### Selection from crystals of space group P3m1 that contain nitrogen by Fermi velocity

Here the question is which of 9 crystals of space group P3m1 that contain nitrogen reaches a Fermi velocity of 2.895 ×10⁵ m/s within 0.100 ×10⁵ m/s, answered by calculating one candidate at a time with PBEsol in Quantum ESPRESSO 7.5. For every crystal, the structure entering these calculations had first been relaxed with PBE.

Below, the candidates are listed together with their mean atomic mass, which is known beforehand.

| candidate | mean atomic mass (u) |
|---|---|
| CrFeCN | 33.46 |
| ZrTaN2 | 75.05 |
| TiWN | 81.90 |
| RuWN2 | 78.23 |
| ZrTaCN | 74.55 |
| AlWN2 | 59.71 |
| HgMoSbN | 108.08 |
| TaNbN2 | 75.47 |
| GaInSbN | 80.08 |

Since, for crystals of space group P3m1 that contain nitrogen, a higher mean atomic mass has mostly been found together with a higher Fermi velocity, this trend served as a guide for the choice. First in line is CrFeCN, yielding 2.373 ×10⁵ m/s. Since the value falls short, a candidate with a higher mean atomic mass comes next. That is AlWN2 (59.71 u), which gives 2.406 ×10⁵ m/s. Below target. Next is ZrTaN2, chosen for its higher mean atomic mass (75.05 u), with the result 2.897 ×10⁵ m/s. Hence this crystal is the one being looked for, and no further candidates need to be examined.